### A target minimum direct gap among crystals that contain arsenic

Which of 11 crystals that contain arsenic has a minimum direct gap of 1.3 eV, within 0.1 eV? We compute the minimum direct gap one candidate at a time with PBEsol+D3(BJ) in GPAW 26.7.0. These calculations use structures relaxed with r2SCAN. Listed below is the mean atomic mass of each candidate, already known:

\begin{tabular}{lr}
\hline
candidate & mean atomic mass (u) \\
\hline
AlGaIn2As4 (P-42m) & 78 \\
Al6AsP5 (Cm) & 33 \\
Al4GaAs5 (I-4) & 55 \\
Mg6Sb3As (R-3m) & 59 \\
Ga2InAs2P (Imm2) & 73 \\
SrMg2As2 (P-3m1) & 57 \\
B3Sb2As (Imm2) & 58 \\
Ga6As5P (Cm) & 69 \\
Ga5As3P2 (Imm2) & 64 \\
CsCdAs3O6 (R3) & 51 \\
B6AsP5 (Cm) & 25 \\
\hline
\end{tabular}

Earlier results show that, for crystals that contain arsenic, the minimum direct gap is mostly smaller when the mean atomic mass is higher. This guides which candidate comes next.

For Mg6Sb3As, the first candidate, the result is 0.2 eV. Since the value is too low, we pick Al6AsP5 with its lower mean atomic mass (33 u) and obtain 1.6 eV. Too high. Next is CsCdAs3O6, with the higher mean atomic mass of 51 u, giving 2.7 eV. With CsCdAs3O6, the value went the wrong way, which shows that the mean atomic mass is not the only factor. We go on. Since the value is too high, we pick B3Sb2As with its higher mean atomic mass (58 u) and obtain 1.2 eV. That is within tolerance. This crystal is the one looked for, and the search ends.